**Matching the band gap of InP (wurtzite) to a target through the strain along [0001] under uniaxial stress**

Question: which strain along [0001] under uniaxial stress gives InP (wurtzite) a band gap of 0.473 eV, to within 0.010 eV? Runs with CP2K at the LDA level settle it. Runs are available only at 0, +1.2, +2.4 and +3.6 %.

A first calculation at 0 % yields 0.567 eV.

Since the first run was already at an end of the range and came out too high, all remaining settings lie on one side. +1.2 % is next and gives 0.475 eV.

The result is within tolerance, which ends the search after two runs.